This section describes a search among 10 crystals of three elements for a volume per atom of 17.3 Å³, allowing 0.6 Å³. Candidates are calculated one at a time with SevenNet-0+D3(BJ) in SevenNet. The table below gives the mean atomic mass of each candidate, which is known beforehand.

| candidate | structure | mean atomic mass (u) |
|---|---|---|
| Zr2SeO3 | Pmm2 | 51.6 |
| NbInO4 | P2/c | 45.3 |
| SiGeO4 | P2 | 27.5 |
| Sb4Se3S3 | Pmn2_1 | 82.0 |
| ZrTiCl8 | P2 | 42.3 |
| GaAlN2 | P4/mmm | 31.2 |
| BPO4 | I-4 | 17.6 |
| SnSiO4 | F222 | 35.1 |
| ScAlO3 | C2/m | 24.0 |
| HfSeS | P2_1/m | 96.5 |

The search is guided by a trend seen in earlier results for crystals of three elements, namely that those with a higher mean atomic mass mostly also have a larger volume per atom.

We begin with ScAlO3, whose volume per atom comes out at 11.3 Å³. Since the value is too low, we choose Zr2SeO3, which has a higher mean atomic mass of 51.6 u. The calculation yields 17.5 Å³. This crystal therefore meets the target of 17.3 Å³ within the tolerance, and the search ends after two runs.